This search targets a mean nearest-neighbour distance of 1.9709 Å, within 0.0020 Å, for GeSn3O8 (C2/m). The variable is the biaxial strain in the (010) plane, and rigid-ion Morse calculations in LAMMPS supply each value. We restrict the runs to 0, +1.5, +3 and +4.5 %, and no intermediate settings are computed.

The search starts at 0 %, where the result is 1.9575 Å. The search now has a value that is too low. Because stretching a crystal usually moves its atoms apart, it turns to +1.5 %, and this run produces 1.9710 Å. The value now falls within the tolerance, which ends the search after two runs.